### Density of Ti4Si3Ge (P2/m) as a function of biaxial strain in the (001) plane

The aim is to establish the biaxial strain in the (001) plane for which the density of Ti4Si3Ge (P2/m) lies within 0.010 g/cm³ of 4.838 g/cm³. To this end, runs at several settings were made with PBEsol in VASP. The available settings are restricted to -1.2, 0, +1.2 and +2.4 %, and no intermediate values can be computed.

Starting at 0 %, one obtains 4.968 g/cm³. At this stage the result is too high. It is known that stretching a crystal usually lowers its density, and the search therefore moves to +2.4 %, where the value is 4.842 g/cm³. This value lies within the tolerance, so no further runs are needed.